### Selecting one of the crystals of space group P4/nmm that contain oxygen by lattice parameter a

This section records a search among 9 crystals of space group P4/nmm that contain oxygen for one with a lattice parameter a of 3.5381 Å, within 0.0200 Å. Each candidate was calculated in turn with LDA in CP2K 2026.2.

The table below gives the known mean atomic mass of every candidate.

```
candidate	mean atomic mass (u)
BiOF	81
GeSO	40
SnSO	56
ZnSnO2	54
BiBrO	102
Sb2Se2O	83
BiIO	117
BiClO	87
As2Se2O	65
```

I relied on a trend seen in earlier results for crystals of space group P4/nmm that contain oxygen: where the mean atomic mass is higher, the lattice parameter a is mostly larger as well.

The first candidate is BiIO, and its lattice parameter a comes out as 3.9733 Å.

That is too high, so I turned next to a crystal with a lower mean atomic mass: As2Se2O, whose mean atomic mass is 65 u. It gives 3.6584 Å.

A straight line through the last two results puts the target at a mean atomic mass of about 45 u. Of the remaining candidates, GeSO comes closest (40 u), and it gives 3.3099 Å.

A straight line through the last two results puts the target at a mean atomic mass of about 56 u. Of the remaining candidates, SnSO comes nearest, at 56 u. It gives 3.5272 Å.

This crystal is the one I was looking for.